## A crystal with a chosen volume per atom among crystals of three elements

The question is which of 12 crystals of three elements reaches a volume per atom of 13.0 Å³, within 0.7 Å³. Each candidate is calculated in turn, with PBE in the unnamed code. The candidates, with their known mean atomic mass:

```
candidate,mean atomic mass (u)
Zr5TiC6 (P4/mmm),48
ScInS3 (Immm),51
ScTi2O2 (P6_3/mmc),35
Ga2InP3 (P-3m1),58
Al3FeCo2 (P4/mmm),42
In5Sb3As2 (Pmm2),109
Al3GaIr (Pm-3m),69
LiNi3Pd (Pm-3m),58
CsCdCl2 (P4/mmm),79
GeSn3O4 (I4mm),62
Al3BN2 (Cmmm),20
Cd5HgS6 (P3m1),80
```

For crystals of three elements, earlier results link mean atomic mass and volume per atom. A higher mean atomic mass mostly comes with a larger volume per atom. The choice below follows this.

The search starts with In5Sb3As2. Result: 27.1 Å³. The result is too high. Next is a crystal with a lower mean atomic mass: Al3GaIr, with 69 u. It gives 19.3 Å³. A straight line through the last two results puts the target at a mean atomic mass of about 37 u. Closest among those left is ScTi2O2 (35 u), which gives 11.9 Å³. A linear estimate places the target near a mean atomic mass of 40 u. The next candidate is Al3FeCo2 (42 u), the closest of those remaining, with a result of 11.7 Å³. The result of Al3FeCo2 contradicts the rule of thumb. It lies further from the target. The mean atomic mass is not the only factor. The search goes on. Since the value fell short of the target, the next candidate was chosen with a higher mean atomic mass. The calculation for Zr5TiC6 (48 u) yielded 12.6 Å³. It meets the target of 13.0 Å³ within the tolerance. The search stops after five runs.